For Na2NiH4Se2O10 (P-1), the biaxial strain in the (100) plane is varied until the strain normal to the plane reaches −1.303 % within 0.200 %, with each run calculated by MACE-MPA-0 in MACE. At settings other than -2, -1, +1 and +2 %, no runs could be done.

We start at +2 %, which gives −1.645 %. Up to this point the value was too low. It is known that a crystal that is stretched in a plane usually gets thinner across it, so the search moved to +1 % and obtained −0.854 %. No available setting meets the target. The results for +1 % and +2 % enclose −1.303 %, yet both lie outside the tolerance. Of these, +2 % comes closest with −1.645 %. Interpolating in a straight line gives about +1.6 % for the setting that would match.